At which biaxial strain in its plane does the band gap of SnPbO2 (single layer) come to 2.297 eV, within 0.020 eV? This question is addressed by PBE calculations performed with GPAW. The settings considered here are limited to 0, +0.8, +1.6 and +3.2 %.

The first calculation, at 0 %, gives 2.445 eV.

The starting setting lay at the end of the available range and produced a value that was too high. Only settings on one side are thus admissible, and +1.6 %, tested next, gives 2.298 eV. The result agrees with 2.297 eV to within the tolerance, so the search ends here, after two runs in total.